We sought the pressure at which the lattice parameter a of RbBr (rock salt) reaches 6.620 Å, within 0.020 Å, using revTPSS calculations in VASP. Within this study, runs can be made at 0, 1, 2, 3 and 4 GPa and at no other setting.

A first calculation at 0 GPa results in 7.006 Å. At this stage the result was too high. It is known that pressure usually shortens the lattice parameters, so 2 GPa was chosen next, giving 6.719 Å. At 3 GPa, the setting closest to the linear estimate of 2.7 GPa, the result is 6.623 Å. No further settings were tried, as this value falls within the tolerance. The search thus required three runs.